# Identification of a crystal with a given maximum zone-centre phonon frequency without LO shift among crystals of three elements

It was to be determined which of 14 crystals of three elements has a maximum zone-centre phonon frequency without LO shift of 252.3 cm⁻¹ within 20.0 cm⁻¹. Candidates were calculated one after the other using MACE 0.3.16 at the MACE-MPA-0 level. Known values of the mean atomic mass for the candidates are listed as follows.

```json
[
  {"candidate": "MgSc2Al", "structure": "Heusler", "mean atomic mass (u)": 35.3},
  {"candidate": "Bi2TeO6", "structure": "R-3", "mean atomic mass (u)": 71.3},
  {"candidate": "YCoCu", "structure": "Imma", "mean atomic mass (u)": 70.5},
  {"candidate": "Fe6CoNi", "structure": "P4/mmm", "mean atomic mass (u)": 56.6},
  {"candidate": "Si4GeSn", "structure": "P3m1", "mean atomic mass (u)": 50.6},
  {"candidate": "HfSi4C5", "structure": "R3m", "mean atomic mass (u)": 35.1},
  {"candidate": "V5CN4", "structure": "R-3m", "mean atomic mass (u)": 32.3},
  {"candidate": "Ca3SeO2", "structure": "I4/mmm", "mean atomic mass (u)": 38.5},
  {"candidate": "VBiSe4", "structure": "Cmmm", "mean atomic mass (u)": 96.0},
  {"candidate": "Zr2Sn3O10", "structure": "Cmmm", "mean atomic mass (u)": 46.6},
  {"candidate": "Al2CoAg", "structure": "P4/mmm", "mean atomic mass (u)": 55.2},
  {"candidate": "TiAl2Ru", "structure": "Heusler", "mean atomic mass (u)": 50.7},
  {"candidate": "HfAlN", "structure": "P31m", "mean atomic mass (u)": 73.2},
  {"candidate": "Nb4AlGa3", "structure": "Pmmm", "mean atomic mass (u)": 76.0}
]
```

In earlier results for crystals of three elements, candidates with a higher mean atomic mass mostly showed a lower maximum zone-centre phonon frequency without LO shift. The search is directed accordingly. For V5CN4, calculated first, the result was 538.5 cm⁻¹. A result above the target was obtained, so Fe6CoNi was selected, having a higher mean atomic mass of 56.6 u. The calculation gave 267.3 cm⁻¹. This crystal is therefore the one that was sought, and the search is ended.